## Finding the pressure that gives NaZn2TlF6 (Pmm2) a target density

The question here is at which pressure the density of NaZn2TlF6 (Pmm2) reaches 6.07 g/cm³, within 0.02 g/cm³, and we answer it with WC calculations in GPAW 26.7.0. The calculations can only be carried out at 0, 2.5, 5 and 7.5 GPa, so the answer has to come from among these settings.

Starting from 0 GPa, the result is 5.88 g/cm³. Our current value is too low. Physics points the way here: pressure raises the density. Following that, we moved to 5 GPa and obtained 6.22 g/cm³.

A straight line through the last two runs reaches the target at about 2.8 GPa. The nearest available setting is 2.5 GPa, and it gives 6.06 g/cm³. The result is within the tolerance, which completes the search after three runs.

Below, each run mentioned in the text appears once, in the same order as it was made.

| pressure (GPa) | density (g/cm³) |
|---|---|
| 0 | 5.88 |
| 5 | 6.22 |
| 2.5 | 6.06 |